Selecting a crystal by band gap from crystals that contain silicon

Which of 10 crystals that contain silicon has a band gap of 6.09 eV, within 0.20 eV? The band gap is calculated with PW91 in ABINIT, one candidate at a time. The crystal structures were relaxed with r2SCAN beforehand. The table lists the known mean atomic mass of every candidate.

| candidate | mean atomic mass (u) |
|---|---|
| SiGeO4 (F-43m) | 27 |
| SiCO4 (F-43m) | 17 |
| VSi2 (P6_422) | 36 |
| SnSiO4 (F-43m) | 35 |
| ZrTi3Si3Ge (Pm) | 49 |
| HfSiO4 (F-43m) | 45 |
| SnGeSiC (Pmm2) | 58 |
| Ti3TaSi3Ge (Pm) | 60 |
| TaSiSnC (Pmm2) | 85 |
| TiSiO4 (F-43m) | 23 |

The search is guided by a trend seen in earlier results for crystals that contain silicon: where the mean atomic mass is higher, the band gap is mostly smaller. The search starts with Ti3TaSi3Ge, which gives 0.00 eV. To raise the result, a crystal with a lower mean atomic mass is taken: SiCO4 (17 u). Its result is 5.96 eV. The result lies within the tolerance, so this crystal is the one sought. The search took two runs.